For AlGa6InAs8 (I-42m), the strain along [100] under uniaxial stress giving a transverse strain of 0.161 % within 0.030 % is sought through LDA calculations in VASP. We considered exclusively the values -1, -0.5, +0.5 and +1 %.

A first calculation at −1 % returns 0.328 %. The value so far is too high. Since a crystal that is stretched in one direction usually shrinks across it, the next run uses +0.5 % and gives −0.158 %.

Following a straight line through the latest pair of runs points to roughly −0.48 %. The calculation at −0.5 % returns 0.162 %. Agreement with the target of 0.161 % is within the tolerance, which concludes the search after three runs.